**Screening crystals that contain zinc for a target maximum zone-centre phonon frequency without LO shift**

The aim is to find, among 11 crystals that contain zinc, a crystal whose maximum zone-centre phonon frequency without LO shift is 742.83 cm⁻¹, to within 20.00 cm⁻¹. Candidates are calculated one after the other using PBEsol in VASP 6.6.1. From earlier calculations, the candidates have the following values of bulk modulus.

\begin{tabular}{lr}
\hline
candidate & bulk modulus (GPa) \\
\hline
Zn3CdSe4 (P-43m) & 60.90 \\
ZnCd2Te3 (I-4m2) & 44.23 \\
ZnSiAsP (P3m1) & 74.49 \\
ZnAgPS4 (I-4) & 40.77 \\
Zn4TeSe2S (P-42m) & 63.68 \\
Zn3CdTe3Se (P3m1) & 49.41 \\
ZnSnN2 (R3m) & 140.97 \\
MgZn2CdS4 (R3m) & 67.38 \\
ZnGa4CdO8 (F-43m) & 178.10 \\
MgZn2CdTe4 (Pm) & 43.43 \\
ZnCd5Te4Se2 (P3m1) & 45.51 \\
\hline
\end{tabular}

As a guide, earlier results show that crystals that contain zinc with a higher bulk modulus mostly have a higher maximum zone-centre phonon frequency without LO shift.

1. Starting with MgZn2CdTe4, the calculation gives 266.30 cm⁻¹.
2. That is below the target. Next comes ZnSnN2, with a higher bulk modulus of 140.97 GPa, and it gives 621.57 cm⁻¹.
3. A linear estimate based on the last two results gives a bulk modulus of about 174.26 GPa. Since ZnGa4CdO8 is nearest among those left, at 178.10 GPa, it is calculated next and gives 737.26 cm⁻¹.

So this is the crystal in question, and the search stops after three runs.